Locating the biaxial strain in the (010) plane that yields a desired density for NbRuO4 (Cmmm)

For NbRuO4 (Cmmm), we vary the biaxial strain in the (010) plane until the density matches 6.32 g/cm³ to within 0.03 g/cm³, calculated with PBEsol in VASP. The accessible settings are restricted to -3, -1.5, 0, +1.5 and +3 %.

We start at 0 % and obtain 6.47 g/cm³.

+1.5 % is chosen next because the value is too high and stretching a crystal usually lowers its density. This run gives 6.33 g/cm³.

This lies within the tolerance, and the search ends after two runs.